Task: among 13 crystals of space group Imm2 that contain nitrogen, find one with a density of states near the Fermi level of 0.452 states/eV per atom to within 0.008 states/eV per atom. Candidates are calculated one after another with r2SCAN in VASP 6.6.1. Structures come from an earlier relaxation with PBE. For guidance, the mean atomic mass of each candidate, already known:

```
candidate	mean atomic mass (u)
ZrHfNb2MoN5	62
HfWN2	98
ZrHf3TiN5	74
ZrHfTaNb2N5	71
Ti4WCN4	44
ZrHfNbN3	67
ZrTi2TaVN5	49
ZrHfNb2WN5	71
HfMoN2	76
ZrHf2CN2	81
GaIn2As2N	77
HfNb3N4	64
WMoN2	77
```

Earlier work on crystals of space group Imm2 that contain nitrogen suggests a rule of thumb: where the mean atomic mass is higher, the density of states near the Fermi level is mostly lower. We follow it here.

Starting with ZrHfNb2WN5: 0.333 states/eV per atom. That falls short. Trying a lower mean atomic mass with ZrHfNb2MoN5 (62 u) gives 0.344 states/eV per atom. Too low, so we chose ZrTi2TaVN5, with a lower mean atomic mass of 49 u. It gives 0.448 states/eV per atom. So this crystal is the one the search was after. Done after three runs.